At which strain along [010] under uniaxial stress does the band gap of Si2Ge3PbN8 (Pm) come to 2.96 eV, within 0.01 eV? We answer this with PBE0@PBE calculations in GPAW. Before these calculations, we relax the crystal structures with PBE. Runs are available at -3.6, -2.4, -1.2 and 0 % and at no other setting.

We start at -3.6 % and obtain 2.88 eV. Because the first run sits at an extreme setting and falls short of the target, every remaining candidate lies on one side of it. The next run uses -1.2 % and yields 3.03 eV. From the last two runs, a linear estimate puts the target at about -2.3 %. The run at -2.4 %, the nearest available setting, returns 2.96 eV. With this the search reaches 2.96 eV within the tolerance and stops.